Among 11 films that contain germanium, we look for an ionisation energy of 4.19 eV, allowing a tolerance of 0.10 eV. The ionisation energy is computed with PBE in SIESTA 5.4.2, one candidate at a time. The crystal structures had been relaxed with PBEsol before these calculations. The band gap of each candidate is known from earlier calculations and is listed in the following table.

| candidate | crystal structure | film | band gap (eV) |
|---|---|---|---|
| GeSn2C(11-20) | R3m | 5.9 Å | 0.2 |
| Ge3C(11-20) | R3m | 3.6 Å | 0.5 |
| SiGeSn(11-20) | P3m1 | 4.2 Å, H-capped | 2.0 |
| Si3Ge2C(100) | I-4m2 | 7.3 Å, H-capped | 0.5 |
| HfGeO4(010) | P2_1/m | 7.8 Å | 4.1 |
| Al2SiGeO7(010) | Cm | 3.9 Å | 1.1 |
| TiGeO4(001) | P-42_1m | 11.8 Å | 1.5 |
| GeO2(001) | rutile | 5.8 Å | 2.2 |
| ZnGeN2(100) | Pna2_1 | 13.6 Å | 1.2 |
| GeSn(110) | zinc blende | 6.5 Å, H-capped | 1.1 |
| CdCu2GeSe4(100) | I-42m | 8.6 Å | 0.7 |

Earlier results for films that contain germanium show a tendency for the ionisation energy to be higher when the band gap is larger. This is used to guide the selection. The first candidate is CdCu2GeSe4(100), with an ionisation energy of 5.29 eV. The value exceeds the target, so we turn to a smaller band gap and calculate GeSn2C(11-20) (0.2 eV), which yields 4.21 eV. This crystal matches the target of 4.19 eV within the tolerance and is the one that was looked for.